The maximum zone-centre phonon frequency without LO shift of H9C14I (Pnma) is to be brought to 3230 cm⁻¹, within 3 cm⁻¹. The required pressure is found by runs with r2SCAN+D3(BJ), done in the unnamed code. The runs are limited to 0, 1.5, 3 and 6 GPa.

The starting point is 6 GPa. There, 3252 cm⁻¹ is found. Too high a value was returned by the first run. That run had been made at an extreme setting. For this reason the remaining candidates all lie on one side, and 3 GPa is taken next. The result is 3228 cm⁻¹. The tolerance is met, so no further runs are needed. The exact target, 3230 cm⁻¹, is expected at about 3.25 GPa by interpolation between the runs.